Question: at which shear strain between [001] and [110] does the mean nearest-neighbour distance of SiPbO3 (cubic perovskite) reach 1.9752 Å, within 0.0006 Å? I answer it with LDA calculations in CP2K. Runs are possible at 0, +2.25, +4.5 and +6.75 % only, so I have to work with those points.

Starting point: 0 %, giving 1.9874 Å. Result of the first run too high, and that run used the extreme setting at its end of the range. So I can only move one way. +2.25 % gives 1.9832 Å.

Drawing a straight line through the last two results, I expect the target near +6.5 %. I run the closest setting, +6.75 %, and get 1.9755 Å. This is close enough to 1.9752 Å, and the search ends.